The aim is to find the pressure for which HfO2 (P4_2/nmc) has a minimum direct gap of 4.912 eV, with a tolerance of 0.004 eV. Each run is a calculation with PBE in PySCF 2.15.1. Results can be looked up for the settings 0, 5, 10, 15 and 20 GPa, but not for any intermediate setting.

At 0 GPa, the first run gives 4.854 eV.

The first run was made at an extreme setting, and the result was below the target. Only one side of the range is left to try. With 10 GPa the value is 4.910 eV. With this result the target of 4.912 eV is met, and the search ends.